Selection of a crystal with a given effective electron mass from crystals that contain gallium

Which of 9 crystals that contain gallium has an effective electron mass of 0.197 mₑ, within 0.010 mₑ? The effective electron mass is calculated with r2SCAN+rVV10 in the unnamed code, one candidate at a time. The geometries used here had been relaxed with r2SCAN.

In the following table, the band gap known from earlier calculations is shown for each candidate.

```
candidate       structure  band gap (eV)
AlGa4As5              R3m            1.1
AlGa4P5               R3m            1.8
AlGa4N5               R3m            2.5
ScGa11Ge6O30           P1            3.4
Al2GaIn2As5           R3m            0.6
Sc4Ga2Ge3O15           Cc            4.3
Al3Ga2In3As2P6         P1            1.5
Sc7Ga5Ge6O30           P1            4.0
AlGa4Sb5              R3m            0.5
```

Earlier results for crystals that contain gallium show that a larger band gap mostly goes with a larger effective electron mass. This is used to guide the choice of candidates.

Starting with AlGa4Sb5, the result is 0.035 mₑ. The value falls short of the target. Next, AlGa4P5 is chosen for its larger band gap (1.8 eV), and 0.352 mₑ is obtained. A straight line through the last two results puts the target at a band gap of about 1.2 eV. Of the candidates left, AlGa4As5 comes nearest, at 1.1 eV. It gives 0.065 mₑ. By a straight line through the last two points, the target lies near a band gap of 1.4 eV. Al3Ga2In3As2P6, with 1.5 eV, comes closest and gives 0.198 mₑ. The search is ended here, since this crystal is the one sought. It was found after four runs.